The task is to find the strain along [100] under uniaxial stress at which the volume per atom of Li2ClF (P4/mmm) reaches 12.85 Å³, within 0.02 Å³. We answer this with PBE+D3(BJ) calculations in CP2K 2026.2. Only the settings -1.5, 0, +1.5 and +3 % can be used for runs.

Our first setting is 0 %. The result is 12.58 Å³. The current value is too low. Since stretching a crystal usually gives it more volume, the next setting has to lie on the side that corrects this, which is +3 %. It gives 12.84 Å³. The result is within the tolerance, which ends the search.